**Adjusting the biaxial strain in the (110) plane to bring BaS3 (P-42_1m) to a target Young's modulus**

Search for the biaxial strain in the (110) plane that brings the Young's modulus of BaS3 (P-42_1m) to 68.11 GPa, within 0.60 GPa, using PBEsol calculations in Quantum ESPRESSO. Only -3, -2, -1 and 0 % can be run, and nothing else is available.

First run at 0 %: 63.51 GPa. A value below the target at the end of the range leaves only one direction open. The run with -1 % comes next and gives 67.73 GPa. Inside the tolerance, so search finished. Total: two runs.